# Minimum direct gap of AuCl (I4_1/amd) as a function of biaxial strain in the (001) plane

The aim is to find the biaxial strain in the (001) plane at which AuCl (I4_1/amd) has a minimum direct gap of 1.508 eV to within 0.030 eV. Each run is a PBEsol calculation in VASP. Calculations are available only at -1.5, 0, +1.5 and +3 %.

A first calculation at 0 % returns 1.445 eV. The value is below the target. To see the direction of change, the next run is at -1.5 %, which gives 1.313 eV. Since the value moved away from the target, the search turns to the other side, at +1.5 %, which gives 1.593 eV. No setting meets the target. Adjacent settings 0 % and +1.5 % give results on either side of 1.508 eV, neither within the tolerance. With 1.445 eV, 0 % is the closer of the two. A linear estimate between them places the target at about +0.6 %.